# Tuning the density of GaS (R-3m) by biaxial strain in the (0001) plane

Target: a density of 3.85 g/cm³ for GaS (R-3m), within 0.01 g/cm³. Variable: biaxial strain in the (0001) plane. Method: PBE+D3(BJ) in the unnamed plane-wave code. Runs can be made only at -2.4, -1.2, 0, +1.2 and +2.4 %. Settings in between cannot be run.

First run: -1.2 %, giving 3.99 g/cm³. Because stretching a crystal usually lowers its density and the current value is too high, the next setting to try is +1.2 %. This yields 3.85 g/cm³. The tolerance is met. The search stops here.